I need the biaxial strain in the (11-20) plane at which Si2Ge (P3m1) has a band gap of 0.75 eV, with a tolerance of 0.02 eV. To find it I ran mBJ calculations in VASP 6.6.1 at several settings. I did not relax the structures in this step. They had been relaxed with PBEsol beforehand. Only the following settings can be run: -2.4, -1.6, -0.8 and 0 %.

The first run, at 0 %, gives 1.18 eV. The first run was at the end of the setting range, and its value was too high. With only one direction left, I moved to -0.8 %, which gave 1.07 eV. The direction was right, but the step was too short. The next run is at -1.6 %, with 0.93 eV. From the last two runs, a linear estimate points to about -2.63 %, so I chose -2.4 % as the nearest available setting. It gives 0.74 eV. The result is within tolerance of the target, so no further runs are needed. Total: four runs.